We searched for the pressure that brings the volume per atom of ZrSi2O6 (C222) to 17.77 Å³ within 0.05 Å³, calculating each setting with rigid-ion Morse in LAMMPS 22 Jul 2025. The available runs are restricted to 0, 1.5, 3, 4.5 and 6 GPa, and intermediate settings were not computed.

A first calculation at 1.5 GPa yields 17.49 Å³.

The value so far is too low, and since pressure lowers the volume per atom, the next run moved to 0 GPa, which gave 17.74 Å³. This is within the tolerance, which ends the search after two runs.